Matching a set mean nearest-neighbour distance within crystals of space group P3m1

For 10 crystals of space group P3m1, the question is which one has a mean nearest-neighbour distance of 2.632 Å, give or take 0.030 Å. The mean nearest-neighbour distance of each candidate is calculated in turn with PET-OMat-S in UPET 0.3.1.

The following table lists the known mean atomic mass of each candidate.

| candidate | mean atomic mass (u) |
|---|---|
| Y2GaBN4 | 39 |
| Al2GaSbAs2 | 66 |
| GaIn2AsP2 | 73 |
| Ni2Ir2SiGe | 100 |
| Li3Cu3AsP | 40 |
| MnCrAsP | 53 |
| MgHgSe2 | 96 |
| Al4SbAsN2 | 42 |
| HgPbTeS | 142 |
| GaB2AsN2 | 32 |

Among crystals of space group P3m1, a higher mean atomic mass has mostly gone with a larger mean nearest-neighbour distance in earlier results, and the search uses this as a guide.

A first calculation for GaIn2AsP2 yields a mean nearest-neighbour distance of 2.498 Å.

That is too low, so a crystal with a higher mean atomic mass comes next: MgHgSe2, with 96 u. It gives 2.636 Å.

Here the search is complete. This is the crystal that matches 2.632 Å.